Search over pressure for a chosen density of CaHfAl2O6 (Imm2)

Calculations with PBEsol in VASP 6.6.1 were used to find at which pressure the density of CaHfAl2O6 (Imm2) came to 6.56 g/cm³, within 0.02 g/cm³. The runs were restricted to the following settings: 0, 3, 6, 9 and 12 GPa.

Starting at 9 GPa, the calculation returned 6.48 g/cm³.

12 GPa was tried next and gave 6.56 g/cm³. It had been chosen because the value was too low and because pressure raises the density.

The result lay within the tolerance around the target of 6.56 g/cm³, so no further run was made.